The volume per atom of Co2Ni2RuSi10 (R3m) is to reach 12.61 Å³, within 0.02 Å³, by choice of the biaxial strain in the (0001) plane. Runs use PBEsol in the unnamed code. The available settings are limited to -3.6, -2.4, -1.2 and 0 %.

At 0 % the result is 13.09 Å³. The value so far is too high. Since stretching a crystal usually gives it more volume, the next run uses −1.2 %, which gives 12.89 Å³. A linear estimate through the last two results gives about −2.9 %. Nearest available is −2.4 %: 12.70 Å³. Not far enough yet. A run further on, at −3.6 %, yields 12.60 Å³. The result is within the tolerance, and the search stops.